### Screening of crystals that contain nitrogen for a target effective electron mass

Calculations with LDA in CP2K were run one candidate at a time to find which of 14 crystals that contain nitrogen gives an effective electron mass of 0.249 mₑ within 0.020 mₑ.

From earlier calculations, the band gap was available for every candidate:

```
candidate,band gap (eV)
Sn3N4 (I-43d),0.616
SiGe4SnN8 (C2/m),1.865
Sc2GaAsN4 (Pm),1.234
Si2GeSn3N8 (Pm),1.826
Mg2SiGeN4 (Pc),3.615
AlGaB2N4 (P-42m),3.368
Sc2GaIn2N5 (Imm2),1.147
Si3Ge2CN8 (Pm),1.692
MgCN2 (R-3m),3.691
Al4Ga2As4PN (C222),0.389
ScIn2BN4 (P3m1),0.824
Sc3Al2InN6 (C2),1.203
Y2Al5N7 (R-3m),0.323
SiGe2Sn3N8 (C2),1.312
```

For crystals that contain nitrogen, earlier results indicated that the effective electron mass was mostly larger where the band gap was larger. The search made use of this.

1. The initial candidate, Al4Ga2As4PN, yielded an effective electron mass of 0.089 mₑ.
2. Since the value fell short of the target, Sc3Al2InN6 was chosen for its larger band gap of 1.203 eV. The result was 0.445 mₑ.
3. A straight-line estimate through the two latest results pointed to a band gap near 0.755 eV. Among the candidates left, ScIn2BN4 (0.824 eV) was closest. Its result was 0.159 mₑ.
4. Drawing a straight line through the last two points gave a band gap of about 0.943 eV. Sc2GaIn2N5, with 1.147 eV, was nearest among those left and yielded 0.165 mₑ.

The search was closed after four runs with no crystal found. The guiding rule and the results placed the required band gap between 1.147 eV and 1.203 eV. No remaining candidate had a band gap in that interval. The nearest value recorded was 0.165 mₑ, for Sc2GaIn2N5.